**Search over strain along [100] under uniaxial stress for a chosen density of Ta2Nb2CN3 (Cm)**

Question: at which strain along [100] under uniaxial stress does the density of Ta2Nb2CN3 (Cm) reach 11.56 g/cm³, within 0.01 g/cm³? Answered with SevenNet-l3i5 calculations in SevenNet. The available settings are -3, -2, -1 and 0 %, and no runs can be made at other values.

At 0 % the calculation gives 11.38 g/cm³.

The value so far is too low. Since stretching a crystal usually lowers its density, the next setting is −1 %, which gives 11.44 g/cm³.

On a straight line through the last two runs, the target falls at about −3.0 %. The run at −3 %, closest to that, gives 11.56 g/cm³.

That is near enough to 11.56 g/cm³, so the search ends after three runs.